Determination of the share of In replaced by Y at which AlInO3 (R32) attains a specified volume per atom

The question considered is which share of In replaced by Y brings the volume per atom of AlInO3 (R32) to 11.28 Å³, with a tolerance of 0.04 Å³. It is answered by PBEsol calculations in VASP 6.6.1. The search is restricted to the computed settings, namely 0, 25, 50, 75 and 100 %.

The search begins at 50 %, where the result is 10.91 Å³. Being too low, the result calls for a second run. With no direction known from one run, 75 % is chosen, giving 11.12 Å³. A linear estimate from the last two results places the target near 94 %. The closest setting, 100 %, gives 11.31 Å³. This is within the tolerance, and the search ends here.